## Target defect formation energy within silicon vacancies: candidate search

The defect formation energy is calculated with PBE in CP2K 2026.2 for one candidate at a time, until one of 11 silicon vacancies gives 14.3 eV within 0.5 eV. The table below lists the outward shift of the neighbours of every candidate, as obtained in earlier calculations.

| candidate | crystal structure | defect | mean outward shift of neighbours (Å) |
|---|---|---|---|
| SiGeO4 | C222_1 | Si vacancy, cell of 23 atoms | −0.2 |
| Si3Ge7 | R3m | Si vacancy (site 3 of 3), cell of 29 atoms | −0.3 |
| SiSn7 | P-43m | Si vacancy, cell of 31 atoms | −0.5 |
| Si13Ge3 | Cm | Si vacancy (site 2 of 13), cell of 31 atoms | −0.1 |
| ZrPtSi | Pnma | Si vacancy, cell of 23 atoms | −0.1 |
| Si2Ge3Sn | P3m1 | Si vacancy (site 2 of 2), cell of 23 atoms | −0.2 |
| SiGe3 | P-4m2 | Si vacancy, cell of 31 atoms | −0.2 |
| ZrHfSi2O8 | I-4m2 | Si vacancy (site 2 of 2), cell of 35 atoms | 0.1 |
| Si3Ge4C | P3m1 | Si vacancy (site 1 of 3), cell of 31 atoms | −0.1 |
| SiGe2 | C2/m | Si vacancy (next to 2 Ge and 2 Si), cell of 35 atoms | −0.5 |
| Pd6Si2Ge | P3 | Si vacancy (site 2 of 2), cell of 26 atoms | −0.1 |

For silicon vacancies, earlier calculations indicate that the defect formation energy is mostly higher where the outward shift of the neighbours is larger. Candidates are selected with this in mind. A defect formation energy of 1.3 eV is obtained for the Si vacancy in SiSn7, the first candidate. This is too low, so a crystal with a larger outward shift of the neighbours is taken next: the Si vacancy in Si13Ge3, with −0.1 Å. It gives 3.0 eV. The result is too low. The Si vacancy in ZrHfSi2O8, whose outward shift of the neighbours is larger at 0.1 Å, follows and gives 14.4 eV. This matches 14.3 eV within the tolerance, so the search is concluded with this crystal.